### Searching among crystals that contain germanium for a crystal with a chosen minimum direct gap

Which of 9 crystals that contain germanium has a minimum direct gap of 4.124 eV, to within 0.100 eV? The minimum direct gap is calculated for one candidate after another with HSE06 in VASP 6.6.1. All structures come from an earlier relaxation with PBEsol. Each candidate comes with a known mean atomic mass, listed here.

| candidate | structure | mean atomic mass (u) |
|---|---|---|
| Li2WGeO6 | P4/m | 36.6 |
| Cd4GeS6 | Cc | 65.0 |
| Si4Ge | R-3m | 37.0 |
| Ba2GeSnO6 | P4/mmm | 56.2 |
| GeSn3O8 | Immm | 46.4 |
| Ti3GeO8 | P312 | 28.7 |
| SiGe | I-4m2 | 50.4 |
| SiGe3O8 | P2/m | 31.2 |
| ScInSiGeO7 | P1 | 33.9 |

For crystals that contain germanium, earlier results indicate that minimum direct gap mostly falls where mean atomic mass is higher. The search uses this to pick candidates. The first candidate is ScInSiGeO7, with a minimum direct gap of 5.172 eV. Since the result is above the target, Si4Ge is chosen next for its higher mean atomic mass of 37.0 u. Its result is 2.020 eV. From the last two results, a straight line points to a mean atomic mass of about 34.9 u. Closest to that is Li2WGeO6, with 36.6 u, which gives 3.613 eV. Closest so far is Li2WGeO6, at 3.613 eV. Based on the results and the search rule, the wanted mean atomic mass lies between 33.9 u and 36.6 u, but none of the candidates still untried falls there. The search is therefore closed without a match.